## Searching crystals that contain indium for a target band gap

Our task is to find, among 8 crystals that contain indium, a crystal with a band gap of 2.324 eV, within 0.030 eV. Each candidate is calculated in turn with PBEsol+D3, using GPAW 26.7.0. Before these calculations were made, the crystal structures had been relaxed with a different method, PBE+D3(BJ). The mean atomic mass of each candidate is known beforehand and is listed below.

```
candidate        mean atomic mass (u)
InSe (R3m)                      96.90
GaInS2 (R3m)                    62.17
In2SeS (P-3m1)                  85.17
InSe (C2/m)                     96.90
In2SeS (P-6m2)                  85.17
In4TeSe2S (Cm)                  97.11
InClO (Pmmn)                    55.42
InAuAsCl (P3m1)                105.54
```

Earlier results for crystals that contain indium show that those with a higher mean atomic mass mostly have a smaller band gap, and this guides our choice among the candidates.

The first candidate is InSe (R3m), and the calculation gives a band gap of 0.202 eV.

To raise the result, a candidate with a lower mean atomic mass is selected: InClO (55.42 u), giving 2.322 eV.

Since this is within the tolerance of the target, this crystal is the one we were looking for.